Using r2SCAN in VASP, candidates from 11 crystals that contain platinum are calculated in turn to find a density of states near the Fermi level of 0.227 states/eV per atom, within 0.020 states/eV per atom. From earlier calculations, mean nearest-neighbour distance for each candidate is as follows.

| candidate | structure | mean nearest-neighbour distance (Å) |
|---|---|---|
| V2Co3PtSi2 | Pm | 2.3399 |
| PtGe2Te2Se | Imm2 | 2.5693 |
| Cu3Pt | Fm-3m | 2.5391 |
| HfPt | CsCl type | 2.8666 |
| AgAu2Pt3 | C2 | 2.7945 |
| PtRuSiGe | Pm | 2.4472 |
| LaPt2B2C | I4/mmm | 1.9616 |
| LaPt2Sn | P4/mmm | 3.0356 |
| LuTaZnPt | P4mm | 2.8122 |
| HfPtSi2 | Pmn2_1 | 2.5802 |
| CoNiPtSi6 | Imm2 | 2.3254 |

The choice follows earlier results for crystals that contain platinum: those with a larger mean nearest-neighbour distance mostly have a higher density of states near the Fermi level as well.

Starting with PtRuSiGe: 0.102 states/eV per atom.

That is below the target, so the next candidate should have a larger mean nearest-neighbour distance: HfPtSi2, whose mean nearest-neighbour distance is 2.5802 Å. It gives 0.256 states/eV per atom.

Following a straight line through the last two results, a mean nearest-neighbour distance of about 2.5552 Å should fit. PtGe2Te2Se, with 2.5693 Å, is the nearest remaining and gives 0.231 states/eV per atom.

That matches the target of 0.227 states/eV per atom within the tolerance. Search done after three runs.